**Matching a required effective hole mass among crystals that contain aluminium**

Among 16 crystals that contain aluminium, one with an effective hole mass of 1.53 mₑ, within 0.09 mₑ, is sought. Calculations use PBEsol in Quantum ESPRESSO 7.5, one candidate per run.

The candidates and their band gaps, from earlier calculations:

```
candidate	structure	band gap (eV)
Y2ScAlGa4N8	C2/m	1.3
YScAlN3	P2/c	0.3
AlGaIn4P6	Cm	1.0
Al3Ga2InAs3P3	P1	1.0
AlBi3O6	R3	2.2
MgAlInO4	R3m	2.6
Al2CO	R-3m	0.6
Al2GaB2N5	R3m	2.6
YSc3Al2O9	P3m1	2.9
Al2AgAuO4	C2/m	1.0
Al3Ga2AsP4	Imm2	1.4
Al4SbAs2P	Amm2	0.6
Al5Ga3N8	Cm	3.2
Al2Ga2SiO8	C2/m	3.4
Al3Ga3AsP5	Cm	1.3
LaAlInN3	P3m1	0.5
```

Among crystals that contain aluminium, a larger band gap has mostly gone with a larger effective hole mass in earlier results. The search uses this to choose candidates.

First run: Al3Ga3AsP5, giving 0.25 mₑ. MgAlInO4 follows, chosen for its larger band gap of 2.6 eV. Result: 2.55 mₑ. Estimating linearly, the target corresponds to a band gap of about 2.0 eV. AlBi3O6, at 2.2 eV, is run next and gives 1.58 mₑ. This is close enough to 1.53 mₑ. The crystal sought has been found after three runs.